The task: find the strain along [010] under uniaxial stress at which TaW (Cmmm) has a volume per atom of 16.827 Å³, give or take 0.010 Å³. Calculations with r2SCAN, run in VASP 6.6.1, will answer it. Before you choose, check which settings are available. The calculations exist only for -4.5, -3, -1.5 and 0 %.

To begin, a run at 0 % yields 16.853 Å³. So far the value is too high. Since stretching a crystal usually gives it more volume, the next setting should lie on the side this points to, so we try −3 %. It gives 16.736 Å³. The runs at −3 % and 0 % enclose the target, so we try −1.5 % between them. The result is 16.786 Å³. Here no available setting hits the target. Between −1.5 % and 0 %, two neighbours, the results fall on either side of 16.827 Å³, and both miss the tolerance. The nearest result comes from 0 %: 16.853 Å³. A straight-line estimate puts the target at about −0.6 %.